For WSe2 (single layer), we vary the biaxial strain in its plane until the ionisation energy matches 5.14 eV within 0.01 eV. All runs use PBEsol in VASP 6.6.1. The available settings are limited to -1, 0, +1 and +2 %.

We start at +1 % and obtain 5.19 eV.

This is too high, and a single run does not show which way to go, so we add a run at -1 %. It gives 5.10 eV.

A linear estimate from the last two runs places the target near -0.1 %. We run the closest available setting, 0 %, and obtain 5.14 eV.

We reach the target at 0 % with 5.14 eV, using three runs altogether.

The next table records the complete sequence of runs described in this section, in the order in which we made them.

```
strain (%)  ionisation energy (eV)
1                             5.19
-1                            5.10
0                             5.14
```